At which biaxial strain in the (0001) plane does VWTe3Se (P3m1) reach a density of 7.765 g/cm³, within 0.020 g/cm³? We determine this by rev-vdW-DF2 calculations with VASP. Each run must use one of the settings -1.2, 0, +1.2 and +2.4 %. Other settings are not available.

We start at 0 % and obtain 8.034 g/cm³. Known from physics: stretching a crystal usually lowers its density. With the current value too high, the search moves to +2.4 % and obtains 7.758 g/cm³. That is close enough to the target, and no further run is needed. Between the runs, an interpolation puts the exact target of 7.765 g/cm³ near +2.34 %.